# Crystals that contain tantalum with a desired refractive index

Which of 11 crystals that contain tantalum has a refractive index of 2.320, within 0.030? We calculate the refractive index one candidate at a time with PBEsol in the unnamed plane-wave code. Previously calculated band gaps of the candidates are given below.

| candidate | band gap (eV) |
|---|---|
| MgTa2O6 (C2/m) | 4.4 |
| ScTaPb2O6 (P2_1/c) | 2.5 |
| KLiTa2O6 (Fm-3m) | 2.2 |
| Ba2LaTaO6 (R-3) | 3.7 |
| LuTaO4 (Cmc2_1) | 3.5 |
| Na2LiTaSe3S (Cm) | 2.7 |
| NaTaO2 (P6_3/mmc) | 1.4 |
| KTaO3 (R-3) | 4.6 |
| Rb2KTaNb2O9 (P3m1) | 2.2 |
| Ta3VO10 (P1) | 2.0 |
| Ba2TaBiO6 (C2/m) | 2.4 |

For crystals that contain tantalum, earlier results link a larger band gap mostly to a lower refractive index. This guides the selection.

For Ta3VO10, the first candidate, the refractive index is 2.542. Too high. A larger band gap is needed, so Na2LiTaSe3S (band gap 2.7 eV) is calculated, giving 1.652. This is too low, so a crystal with a smaller band gap follows: KLiTa2O6 (2.2 eV), giving 2.312. This crystal meets the target of 2.320, ending the search after three runs.